Finding the biaxial strain in the (001) plane that gives MgSn5O6 (P4mm) a chosen minimum direct gap

We look for the biaxial strain in the (001) plane that brings the minimum direct gap of MgSn5O6 (P4mm) to 2.647 eV, allowing a tolerance of 0.006 eV. The calculations use PBE0@PBE in GPAW. We take the structures as relaxed with r2SCAN+D3(BJ), a separate method from the one behind the tabulated values. Since calculations could be done at -0.8, 0, +0.8 and +1.6 % only, the question must be answered among these values.

At −0.8 %, the starting point, the result is 2.610 eV. The first run used a setting at the end of the available range, and its result was too low. Only settings on one side therefore remain, and the next to try is +0.8 %, which gives 2.689 eV. A straight line through the last two runs reaches the target at about −0.05 %. The nearest available setting is 0 %, which gives 2.651 eV. That is close enough to 2.647 eV, and the search stops after three runs.